# Finding a crystal of a chosen band gap among crystals that contain magnesium

The 13 candidates are crystals that contain magnesium, and the aim is a band gap of 2.7 eV within 0.2 eV. Calculations use TPSS in VASP, one candidate per run. The candidates and their volume per atom, taken from earlier calculations:

```
candidate   structure  volume per atom (Å³)
Na2Mg2SbP        P4mm                  24.7
MgPb3      Cu3Au type                  28.7
MgPb2TeO6       Fm-3m                  12.7
MgF2           rutile                  11.1
MgPb2Se2S        P3m1                  25.5
Mg3SeS2        I4/mmm                  18.8
Mg2SiO4        spinel                   9.5
Mg2AsBr         P-6m2                  26.3
YMg         CsCl type                  27.2
MgAg3      Cu3Au type                  17.5
Mg3Te2Se         Imm2                  31.6
MgSiO3            R3c                   8.5
Mg2SeS           P3m1                  24.8
```

Earlier results for crystals that contain magnesium show that those with a larger volume per atom mostly have a smaller band gap. This was used to guide the choice. MgSiO3 is calculated first. Its band gap comes out as 5.5 eV. Since the last value exceeds the target, a candidate with a larger volume per atom is chosen. MgAg3 (17.5 Å³) gives 0.0 eV. The last two results, joined by a straight line, point to a volume per atom of about 13.1 Å³. Nearest among those left is MgPb2TeO6 (12.7 Å³), which gives 2.6 eV. This crystal is the one sought, and the search ends.